Among 12 crystals of space group C2/m that contain gallium, a crystal with a density of 5.579 g/cm³, within 0.100 g/cm³, was sought by calculating the density of one candidate after another with PET-OMat-S in UPET 0.3.1.

The mean atomic mass of each candidate is already known and is listed in the following table.

```
candidate,mean atomic mass (u)
Ga5InN6,45.62
GaIn2Cu3O6,48.83
YAl2GaN4,33.58
SrScGa8,69.04
Sc2GaInCd2O8,44.80
GaSbO4,42.58
VGaO4,30.78
TaGaO4,52.44
AlGaInTe3,99.05
ZrNb2Ga9,75.38
Sc3Ga2N5,34.43
NbGaO4,37.77
```

In earlier results for crystals of space group C2/m that contain gallium, the mean atomic mass and the density mostly rise together, and this relation guided which candidate came next.

The initial candidate, Sc3Ga2N5, has a calculated density of 5.227 g/cm³.

The value being too low, the search turns to GaSbO4, which has a higher mean atomic mass (42.58 u). Its calculated value is 5.462 g/cm³.

According to a linear estimate, the target corresponds to a mean atomic mass of about 46.64 u. The candidate closest to this among those left is Ga5InN6 (45.62 u), with a result of 7.237 g/cm³.

Since the value exceeds the target, the next candidate is Sc2GaInCd2O8, whose mean atomic mass is lower at 44.80 u. Its result is 5.579 g/cm³.

This crystal is therefore the one that was sought, and the search ended there.